At which pressure does the lattice parameter b of B4As2PN (Pmm2) reach 6.2098 Å, within 0.0400 Å? We answer this with PBE+D3(BJ) calculations in GPAW 26.7.0. The available runs cover 0, 1.5, 3, 4.5 and 6 GPa and no other settings.

Starting at 0 GPa, the calculation gives 6.9048 Å. Because pressure usually shortens the lattice parameters, a result that is too high points to 1.5 GPa as the next setting. That run gives 6.6084 Å. The last two runs, joined by a straight line, point to roughly 3.5 GPa. At 3 GPa, the nearest available setting, the result is 6.3283 Å. The last step moved in the right direction but not far enough, so the next run goes further, to 4.5 GPa. It gives 6.1909 Å. This lies within the tolerance of the target, so the search ends here.